## Locating a target effective hole mass among crystals that contain oxygen

The task is to pick, from 9 crystals that contain oxygen, a crystal with an effective hole mass of 0.734 mₑ within 0.030 mₑ. We calculate the effective hole mass with r2SCAN+D4 in the unnamed plane-wave code, one candidate at a time. We begin from the minimum direct gap of each candidate, known from earlier calculations and shown in the table below.

\begin{tabular}{lrr}
\hline
candidate & structure & minimum direct gap (eV) \\
\hline
MgO & wurtzite & 4.249 \\
CsS2O6 & R-3m & 1.257 \\
Bi2SCl2O & P-4m2 & 1.944 \\
SrZn2O3 & Immm & 2.565 \\
Zn2GaNO2 & Cmc2\_1 & 1.604 \\
AlGa3O6 & R3 & 4.472 \\
HC5SIO & P2\_1/c & 1.179 \\
Ba4Cu2Se3O3 & Cm & 0.529 \\
MgGaInO4 & Imma & 2.977 \\
\hline
\end{tabular}

Since earlier results for crystals that contain oxygen show that a larger minimum direct gap mostly goes with a larger effective hole mass, this trend serves as a guide in the search. For Zn2GaNO2, the first candidate, the result is 0.666 mₑ. The result is too low. Following the rule of thumb, we pick SrZn2O3, which has a larger minimum direct gap of 2.565 eV, and obtain 1.036 mₑ. Joining the two most recent results by a straight line, the target should lie at a minimum direct gap of roughly 1.781 eV. We therefore try Bi2SCl2O (1.944 eV) and obtain 0.747 mₑ. That settles the search: this crystal is the one that was looked for.